Biaxial strain in the (110) plane as a handle on the density of KLaSn2O6 (P4/mmm)

The goal is a density of 6.358 g/cm³, within 0.010 g/cm³, for KLaSn2O6 (P4/mmm). The setting to adjust is the biaxial strain in the (110) plane, and each run uses PBEsol+SOC in the unnamed code. You may choose from -1, 0, +1 and +2 %, and no other settings are possible.

The search begins at +2 %, which gives 6.197 g/cm³. So far the result is too low, and it is known that stretching a crystal usually lowers its density. The search therefore continues with +1 % and obtains 6.276 g/cm³.

From a linear estimate based on the last two runs, the target lies near 0.0 %. The closest setting we can use is 0 %, giving 6.356 g/cm³. That is close enough to 6.358 g/cm³ to lie within the tolerance, so the search stops after three runs.